For CsBr (CsCl type), the share of Br replaced by I was sought at which the mean nearest-neighbour distance equalled 3.82 Å to within 0.01 Å. The mean nearest-neighbour distance was calculated with MS2 using GPAW. Runs were possible only at the following settings: 0, 25, 50, 75 and 100 %.

The first run, at 100 %, gave 4.00 Å. Because the opening run sat at an extreme of the range and its result exceeded the target, the search continued from the one side left open. Setting 50 % was tried next and yielded 3.89 Å. A linear estimate from the last two runs placed the target near 18 %. The run was made at the closest available setting, 25 %, and gave 3.82 Å. This value satisfied the tolerance set for the target, and the search finished after three runs in total.